The search looks among 11 crystals that contain titanium for one with a mean nearest-neighbour distance of 2.77 Å, to within 0.02 Å. Candidates are calculated one after the other with r2SCAN+SOC in the unnamed plane-wave code. The mean atomic mass of each candidate is already known and is listed below:

| candidate | structure | mean atomic mass (u) |
|---|---|---|
| TiNbSi4 | F222 | 42.2 |
| TiMoSi4 | F222 | 42.7 |
| TiWSi4 | F222 | 57.3 |
| BaTiO3 | P4mm | 46.6 |
| TiTaSi4 | F222 | 56.9 |
| Ti4ZnPbN2 | P-6m2 | 61.5 |
| TiW3 | Fm-3m | 149.8 |
| TiPd2Sn | Heusler | 94.9 |
| Ti2Mo | I4/mmm | 63.9 |
| Sc2TiN3 | P-3m1 | 30.0 |
| TiMo3CN3 | P3m1 | 48.7 |

The choice is guided by a trend seen in earlier results for crystals that contain titanium: those with a higher mean atomic mass mostly show a larger mean nearest-neighbour distance.

The calculation for Sc2TiN3, the first candidate, gives 2.18 Å.

The result is below the target. The next candidate, TiPd2Sn, has a higher mean atomic mass of 94.9 u and gives 2.78 Å.

This crystal is the one that was looked for, so the search ends after two runs.